The goal is a volume per atom of 14.31 Å³ for BaSrHf2O6 (P4/mmm), within 0.01 Å³, by adjusting the biaxial strain in the (110) plane. The runs below were done with PET-OMAD-S in UPET. Of all the settings one might want, only 0, +0.5, +1 and +1.5 % can actually be computed.

A first run at 0 % comes out at 14.03 Å³. So far the result is too low, and because stretching a crystal usually gives it more volume, the search moves to +1 %. That run gives 14.21 Å³. Drawing a straight line through the last two points puts the target near +1.56 %. I used +1.5 %, the closest available setting, and got 14.31 Å³. That counts as a match for the target, and the search is finished after three runs.